We search for the strain along [0001] under uniaxial stress that brings the volume per atom of SnC (P6_3mc) to 16.19 Å³ ± 0.02 Å³. All runs use PET-OMAD-S in UPET 0.3.1. Calculations can be done at -1.2, 0, +1.2 and +2.4 % only.

We start at 0 %. The result is 15.94 Å³. The last result is too low, and stretching a crystal usually gives it more volume. The next setting is +1.2 %. It yields 16.06 Å³. Drawing a straight line through the last two results gives about +2.5 %. At +2.4 %, the nearest setting, the result is 16.19 Å³. This is within the tolerance, so the search ends.